Searching crystals of space group I-4 for a target volume per atom

We calculate the volume per atom of 13 crystals of space group I-4 one after another, with PBEsol+D3 in SIESTA 5.4.2, until one lands within 0.60 Å³ of 11.39 Å³. The table gives the known mean atomic mass of each candidate.

| candidate | mean atomic mass (u) |
|---|---|
| AlIn2BN4 | 40.43 |
| Mg5Te4Se | 71.09 |
| In2HgS4 | 79.78 |
| In2HgTe4 | 134.38 |
| Cd5Te4Se | 115.14 |
| In2HgSe4 | 106.59 |
| AlGaCu2S4 | 44.00 |
| Al2AgAuS4 | 60.88 |
| AlGaCu2Te4 | 91.77 |
| Ga5Sb4P | 86.66 |
| GaAg2BSe4 | 76.52 |
| GaAg2BTe4 | 100.83 |
| Al2HgTe4 | 109.28 |

Among crystals of space group I-4, earlier results show that a higher mean atomic mass mostly goes with a larger volume per atom. This guides the choice.

1. The first calculation treats In2HgS4 and yields 24.21 Å³.
2. Since the value is too high, we choose AlIn2BN4, whose mean atomic mass is lower at 40.43 u. Its result is 11.12 Å³.

The value falls within the tolerance, which makes this the crystal the search looks for.